Which of 12 crystals of space group P-6m2 that contain sulfur has a formation energy of -0.74 eV/atom, within 0.02 eV/atom? The formation energy is calculated with r2SCAN+D3(BJ) in GPAW, one candidate at a time.

For each candidate, the volume per atom is known from earlier work. The table collects these results.

\begin{tabular}{lr}
\hline
candidate & volume per atom (Å³) \\
\hline
HfMoS4 & 19.887 \\
MoSeS & 19.076 \\
In4Se3S & 28.609 \\
In2SeS & 27.815 \\
TiWSe2S2 & 19.727 \\
NbTeS & 22.686 \\
TaNbS4 & 19.538 \\
Ga2SeS & 23.146 \\
Al2SeS & 23.280 \\
TaSnS4 & 20.920 \\
ReWTe2S2 & 21.470 \\
TaMoS4 & 18.664 \\
\hline
\end{tabular}

In earlier results for crystals of space group P-6m2 that contain sulfur, the volume per atom and the formation energy mostly rise together. A larger volume per atom thus points to a higher formation energy. This guides the choice. We start with TaNbS4. The calculated formation energy is -1.29 eV/atom. The value falls short of the target. A larger volume per atom is called for. In2SeS has 27.815 Å³ and gives -0.71 eV/atom. The result is too high. We turn to a smaller volume per atom and choose Ga2SeS (23.146 Å³). It yields -0.75 eV/atom. This is the crystal that was looked for. The search took three runs.